# Dependence of the transverse strain of NaTaO3 (cubic perovskite) on strain along [001] under uniaxial stress

At what strain along [001] under uniaxial stress does the transverse strain of NaTaO3 (cubic perovskite) come to -0.46 %, within 0.05 %? Calculations with SevenNet-0+D3(BJ) in SevenNet answer this. The runs are restricted to -3, -1.5, +1.5 and +3 %.

At +1.5 % the result is -0.23 %. The result is too high, and because a crystal that is stretched in one direction usually shrinks across it, the correction points toward +3 %. The run there gives -0.44 %. As this lies within the tolerance, no further runs are needed. The search took two runs.